## Finding the biaxial strain in the (001) plane that gives Hf3WO8 (Pmmm) the mean nearest-neighbour distance I want

To find the biaxial strain in the (001) plane at which Hf3WO8 (Pmmm) has a mean nearest-neighbour distance of 2.1825 Å (within 0.0006 Å), I ran a series of CHGNet 0.3.0 calculations with the chgnet package. Runs are only possible at 0, +1, +2 and +3 %, so the answer has to come from one of those settings.

A first calculation at 0 % comes out at 2.1955 Å.

The first run used the setting at the very end of the range, and its result was too high, so the search continued with the settings on the only side left, beginning with +1 %. It gave 2.1916 Å.

A straight line through the last two runs reaches the target at about +3.3 %. The nearest available setting is +3 %, which gives 2.1825 Å.

That falls within the tolerance, so no further runs are needed.

Here is the full list of runs, in the same order as I went through them above.

| strain (%) | mean nearest-neighbour distance (Å) |
|---|---|
| 0 | 2.1955 |
| 1 | 2.1916 |
| 3 | 2.1825 |